We want the shear strain between [100] and [010] at which Cu3PSe2S2 (C2) has a band gap of 0.699 eV, with a tolerance of 0.004 eV. Each run is an r2SCAN calculation in the unnamed plane-wave code. Only the following settings can be used in a run: 0, +2.25, +4.5 and +6.75 %.

Run 1 is at +6.75 % and gives 0.639 eV. The result of the first run, made at the edge of the range of settings, was below the target. This leaves settings on one side only. Of these, +4.5 % is run next, with the result 0.673 eV.

A straight line through the last two runs reaches the target at about +2.8 %. The nearest available setting is +2.25 %, and it gives 0.699 eV. The result meets the target of 0.699 eV within the tolerance. The search stops here.